At which biaxial strain in the (0001) plane does the mean nearest-neighbour distance of YFe5 (P6/mmm) reach 2.467 Å, within 0.001 Å? Calculations with PBEsol in VASP answer this. Calculations are available only at the following settings: -1.2, 0, +1.2 and +2.4 %.

We start at 0 % and obtain 2.471 Å. The value so far is too high. Since stretching a crystal usually moves its atoms apart, the next run moves to -1.2 %, which gives 2.467 Å. That falls within the tolerance, which ends the search. It took two runs in total.